So for Li2O (antifluorite), we're looking for the shear strain between [001] and [110] where the isotopically pure lattice thermal conductivity at 300 K comes out at 20.2 W/(m K), within 0.1 W/(m K). The runs are PET-OMat-S, done in UPET. We can't pick any setting we like. We can run at 0, +0.75, +1.5 and +2.25 %, and only there.

Let's begin at 0 %. We get 21.2 W/(m K). The first run used the extreme setting. Its value came out too high. That leaves one direction. We try +1.5 % and get 20.5 W/(m K). A linear estimate from the last two runs says about +2.14 %. Closest available is +2.25 %. It gives 20.2 W/(m K). That is close enough to 20.2 W/(m K). The search is done after three runs.